Using PBEsol in VASP, we look for the biaxial strain in the (0001) plane at which the strain normal to the plane of Al3GaO6 (R-3) equals -1.2 % to within 0.1 %. Keep in mind that calculations are available only at -2, -1, +1 and +2 %, so the answer has to be one of these settings.

At +1 %, the first calculation yields -0.6 %. So far the result is too high. Recall that a crystal that is stretched in a plane usually gets thinner across it. Following that, we try +2 % next and obtain -1.1 %. This is within the tolerance, so the search stops here.